At which share of Sr replaced by Ba does the mean nearest-neighbour distance of SrF2 (fluorite) reach 2.5429 Å, within 0.0080 Å? PBEsol calculations in VASP answer this. The entries for this crystal cover 0, 25, 50, 75 and 100 % and no other settings.

First run: 25 %, giving 2.5236 Å.

The value lies below the target, and a probe at 50 % follows to find the direction. It returns 2.5465 Å.

The result meets the target of 2.5429 Å within the tolerance. The search is complete.